So here's the problem: for Cu2WS4 (P-42m), what number of layers gives a minimum direct gap of 1.705 eV, to within 0.020 eV? We'll work it out with vdW-DF-cx calculations in VASP. Before these calculations, the crystal structures had already been relaxed with PBE+D3(BJ). We can only run the calculation at a fixed set of settings, namely 1, 2, 3 and 4 layers.

Starting at 3 layers, the result is 1.587 eV.

The result is too low. To find out which direction helps, we make a second run at 1 layer, which comes out at 1.947 eV.

The runs at 1 layer and 3 layers lie on either side of the target. A setting in between, 2 layers, gives 1.706 eV.

Since this is within the tolerance of the target value, there is no need for another run.

To keep track, the table below lists every run so far in the order it was carried out.

```
layers,minimum direct gap (eV)
3,1.587
1,1.947
2,1.706
```